Target: an elastic constant C33 of 111.92 GPa, give or take 4.00 GPa. Candidates: 8 crystals that contain bismuth. Method: MACE-MPA-0 in MACE, one crystal per run. For every candidate, the volume per atom is available from earlier calculations. They are listed below.

| candidate | structure | volume per atom (Å³) |
|---|---|---|
| NaBiSe2 | R3m | 35.32 |
| ZrZn4Bi2As2 | P4/mmm | 23.52 |
| BaLiBi | P-6m2 | 34.61 |
| AlBiAsP | P3m1 | 26.93 |
| RbBiO2 | R-3m | 19.30 |
| Cd2BiTe6N | P31m | 29.53 |
| Cd4Bi2O | I4/mmm | 24.15 |
| GaCu2BiO4 | P-3m1 | 14.22 |

Among crystals that contain bismuth, a larger volume per atom has mostly gone with a lower elastic constant C33 in earlier results, so the search uses that. First candidate: AlBiAsP. Its elastic constant C33 comes out at 60.73 GPa. The value falls short. A smaller volume per atom should help, so ZrZn4Bi2As2, at 23.52 Å³. It gives 78.73 GPa. A linear estimate puts the required volume per atom at about 17.23 Å³. Among the remaining crystals RbBiO2, at 19.30 Å³, is nearest. Its result is 110.38 GPa. This is the crystal that was sought, with a value matching 111.92 GPa.